To find the share of P replaced by Sb at which AlP (zinc blende) has a maximum zone-centre vibration frequency of 365 cm⁻¹ (within 6 cm⁻¹), I did a series of PBE runs with VASP. I should mention that I'm limited to 0, 33.3, 50, 83.3 and 100 %, and runs at any other setting aren't possible.

The first run, at 33.3 %, gave 418 cm⁻¹. Too high, then, though from one point there's no telling which way to go. I therefore did a second run at 50 %, which came out at 410 cm⁻¹. Still short of the target, though heading the right way, so I pushed on to 83.3 % and got 369 cm⁻¹. That falls within the tolerance, so no further runs were needed.